We search for the strain along [110] under uniaxial stress that brings the mean nearest-neighbour distance of Al4Ni3Pt (P4/mmm) to 2.4717 Å, with a tolerance of 0.0020 Å. Each run uses PBEsol in Quantum ESPRESSO. The choice of settings is limited to -4.5, -3, -1.5 and 0 %.

At 0 %, the first calculation yields 2.5058 Å.

So far the result is too high. We know that stretching a crystal usually moves its atoms apart. This points to −1.5 % as the next setting, which gives 2.4937 Å.

A straight line through the last two points hits the target at about −4.2 %. At −4.5 %, the closest available, we obtain 2.4728 Å.

The deviation from the target of 2.4717 Å is within the tolerance, so no further runs are needed.

The following table summarizes every run in the order in which it was performed.

```
strain (%)  mean nearest-neighbour distance (Å)
0                                        2.5058
−1.5                                     2.4937
−4.5                                     2.4728
```